At which biaxial strain in the (001) plane does the mean nearest-neighbour distance of Co2NiPtSi4 (Pm) reach 2.2965 Å? A deviation of 0.0007 Å is allowed. The runs use PET-OMat-S in UPET. The settings at which a calculation may be performed are restricted to -1.5, -1, -0.5 and 0 %.

The first run is at 0 %. It gives 2.3046 Å. So far the result was too high. It is known that stretching a crystal usually moves its atoms apart. That pointed to −0.5 % as the next setting. The run gave 2.3016 Å. A straight line through the last two runs reaches the target at about −1.35 %. The nearest available setting is −1.5 %. It gives 2.2950 Å. The results at −1.5 % and −0.5 % bracket the target. A run at −1 % lies in between. It gives 2.2984 Å. The available settings cannot reach 2.2965 Å. The target lies between the results of the neighbours −1.5 % and −1 %. Each result is outside the tolerance. The nearer one belongs to −1.5 %: 2.2950 Å. On a straight line, the target would be reached at about −1.28 %.